## Search over strain along [110] under uniaxial stress for a target density in LaGa3Cu (I4mm)

This section describes a search for the strain along [110] under uniaxial stress that brings the density of LaGa3Cu (I4mm) to 7.411 g/cm³, within a tolerance of 0.006 g/cm³. All runs used PBEsol in Quantum ESPRESSO. The setting can take only the values -1, 0, +1 and +2 %, and no other values were available for the calculations.

The search begins at 0 %, with a result of 7.371 g/cm³. Our value is too low. We know that stretching a crystal usually lowers its density, so the next setting to try is -1 %, and it yields 7.411 g/cm³. That result lies within the tolerance, so the search stops after two runs.